We're looking among 16 films that contain arsenic for one with an electron affinity of 3.96 eV, give or take 0.05 eV. Each candidate is calculated with MS2 in GPAW 26.7.0, one after the other. The structures weren't relaxed again. They had been relaxed with PBEsol before. The table below lists the band gap for every candidate, taken from earlier calculations.

| candidate | crystal structure | film | band gap (eV) |
|---|---|---|---|
| In2SbAs(110) | – | 9 Å, Sb at the surface | 0.697 |
| Cd2AsI(11-20) | R3m | 4.5 Å | 2.366 |
| Ga2SbAs(110) | – | 8 Å, Sb at the surface | 0.549 |
| Ga3SbAsP(11-20) | P3m1 | 8.1 Å | 0.973 |
| GaAlAs2(010) | Cm | 4.0 Å | 1.940 |
| AlGa2As2N(100) | I-4m2 | 3.7 Å | 0.630 |
| In3SbAs2(11-20) | P3m1 | 6.6 Å | 0.333 |
| GaIn3As2P2(010) | Cm | 8.3 Å | 1.355 |
| K4ZnAsP(11-20) | R3m | 11.3 Å | 0.813 |
| InAs(110) | zinc blende | 12.9 Å | 0.805 |
| GaAs(110) | zinc blende | 4.0 Å | 1.695 |
| Ga2AsP(110) | – | 8 Å, P at the surface | 1.294 |
| Ga3AsP2(100) | I-4m2 | 5.8 Å | 0.363 |
| Ga3As2N(11-20) | P3m1 | 5.6 Å | 0.781 |
| AlGaInAs3(11-20) | P3m1 | 8.2 Å | 1.257 |
| AlGaAsP(010) | Pmc2_1 | 13.6 Å | 1.316 |

So for films that contain arsenic, the earlier results suggest a rule: when the band gap is larger, the electron affinity is mostly smaller. We use that to pick candidates.

We start with GaAlAs2(010), and its electron affinity comes out at 3.70 eV. We're under the target, so the next candidate should have a smaller band gap. GaAs(110) has 1.695 eV, and it comes out at 3.69 eV. Against what the rule of thumb suggests, GaAs(110) takes us further from the target, which shows the band gap isn't the whole story. Since that's too low, we look for a smaller band gap. For GaIn3As2P2(010) the band gap is 1.355 eV, and the result is 3.93 eV. So this crystal is the match, and the search ends after three runs.